I looked for a longitudinal speed of sound of 4.16 km/s, within 0.30 km/s, among 10 crystals of space group P-42m. Each candidate was calculated in turn, using PBEsol in VASP.

The table lists the mean nearest-neighbour distance of every candidate. These values come from earlier calculations.

| candidate | mean nearest-neighbour distance (Å) |
|---|---|
| Al4AsPN2 | 2.070 |
| Si5Sn2Pb | 2.478 |
| AlGaB2N4 | 1.697 |
| In4AsPN2 | 2.310 |
| AlGaB2As4 | 2.212 |
| Cd4TeSe2S | 2.606 |
| B4AsPN2 | 1.750 |
| Ag2HgI4 | 2.792 |
| Si5Ge2C | 2.135 |
| Ga4AsPN2 | 2.117 |

Earlier results help here. For crystals of space group P-42m, those with a larger mean nearest-neighbour distance mostly show a lower longitudinal speed of sound. So the mean nearest-neighbour distance guides the search.

The first run was for Si5Ge2C. It gave a longitudinal speed of sound of 7.40 km/s. Too high. Next was Cd4TeSe2S, with a larger mean nearest-neighbour distance of 2.606 Å. The result was 3.60 km/s. A linear estimate from the last two results points to a mean nearest-neighbour distance near 2.537 Å. The closest remaining candidate is Si5Sn2Pb (2.478 Å). The result was 4.93 km/s. The search came up empty after three runs. For a target of 4.16 km/s, the results and the search rule say the mean nearest-neighbour distance should lie between 2.478 Å and 2.606 Å. No untried candidate does. Cd4TeSe2S was the closest, at 3.60 km/s.